### Finding the share of Sc replaced by In that gives ScN (rock salt) the wanted volume per atom

For ScN (rock salt), we search for the share of Sc replaced by In that gives a volume per atom of 11.8 Å³, within 0.1 Å³. Each run uses LDA in SIESTA. We pick the answer from 0, 25, 50, 75 and 100 %, because those are the only settings we can run.

The first run, at 100 %, gives 12.5 Å³.

We begin at the edge of the range and get a value that is too high. This leaves one direction open, so we continue with 50 % and obtain 11.8 Å³.

That is within the tolerance, so no further runs are needed.